## Finding the shear strain between [100] and [010] that gives P4S5 (P2_1/m) a chosen band gap

At what shear strain between [100] and [010] does the band gap of P4S5 (P2_1/m) reach 2.437 eV, to within 0.004 eV? We answer this with calculations using r2SCAN+D3(BJ) in GPAW. We can carry out runs at 0, +1.8, +3.6 and +5.4 % and at no other settings.

The search opens with a run at 0 %, which gives 2.483 eV. An extreme setting was used first, and it produced a value above what we want. The search can only go one way from there. The next run, with +1.8 %, gives 2.471 eV.

The last two points, joined by a straight line, reach the target at about +6.9 %. At +5.4 %, the nearest setting, the result is 2.402 eV. Drawing a straight line through the last two results, we expect the target at roughly +3.6 %. We run at +3.6 %, the closest available setting, and obtain 2.435 eV. This meets the tolerance, and no further runs are needed.